Which of 9 crystals that contain zinc has a bulk modulus of 162.84 GPa, within 4.00 GPa? The bulk modulus is calculated with PBEsol in the unnamed code, one candidate at a time.

For each candidate, the formation energy is available from earlier calculations, as listed here.

```
candidate	formation energy (eV/atom)
Zn4TeSe2S (I-42m)	-0.624
MgZn5Te6 (Pmm2)	-0.462
ZnSiO3 (R-3)	-2.250
Zn3Al3SbAs2Se3 (Cm)	-0.489
Mg3ZnO4 (Pmmm)	-2.420
Zn3Pt (P-6m2)	-0.201
Y3ZnN (Pm-3m)	-0.868
Zn2AlAgSeS3 (Cm)	-0.742
Zn2SnO4 (Pbam)	-1.554
```

Among crystals that contain zinc, a higher formation energy mostly goes with a lower bulk modulus, according to earlier results. This helps us choose the next candidate.

1. The first candidate is MgZn5Te6, and its bulk modulus comes out as 47.48 GPa.
2. Since the value is too low, we look for a lower formation energy. ZnSiO3, at -2.250 eV/atom, gives 204.28 GPa.
3. Drawing a straight line through the last two points, we expect the target near a formation energy of -1.777 eV/atom. The closest remaining candidate is Zn2SnO4, at -1.554 eV/atom, which yields 161.19 GPa.

Since this crystal meets the target, the search is finished after three runs.